Target: estimated Vickers hardness of 5.8 GPa, within 0.8 GPa, among 9 crystals of space group R-3m. Method MACE-MPA-0, program MACE, one candidate per run. From earlier calculations, the volume per atom is available for every candidate. These values are tabulated below.

| candidate | volume per atom (Å³) |
|---|---|
| Si3Ge | 21.1 |
| Ge5SnN8 | 10.8 |
| SiSn | 27.1 |
| Si5CN8 | 8.3 |
| Si3Sn | 23.8 |
| SiGe5N8 | 9.9 |
| Ge3Sn3N8 | 11.8 |
| SiGe | 21.7 |
| Si3Ge3N8 | 9.2 |

In earlier results for crystals of space group R-3m, the estimated Vickers hardness is mostly lower where the volume per atom is larger. This was taken as a guide for the search among crystals of space group R-3m. The first candidate is Si3Ge3N8. Its estimated Vickers hardness comes out as 31.1 GPa. Above target, hence a candidate with a larger volume per atom: SiSn (volume per atom 27.1 Å³) gives 2.7 GPa. The target corresponds, by a straight line through the two latest results, to a volume per atom of about 25.1 Å³. Si3Sn is closest at 23.8 Å³. It gives 4.6 GPa. By the linear estimate, the volume per atom should be about 21.7 Å³. Nearest among the remaining crystals: SiGe, 21.7 Å³, giving 7.1 GPa. The search was concluded with no match found. A volume per atom between 21.7 Å³ and 23.8 Å³ is expected for the wanted crystal, based on the results obtained and the rule followed, and the untried candidates were checked against that range without success. Nearest result: Si3Sn, 4.6 GPa.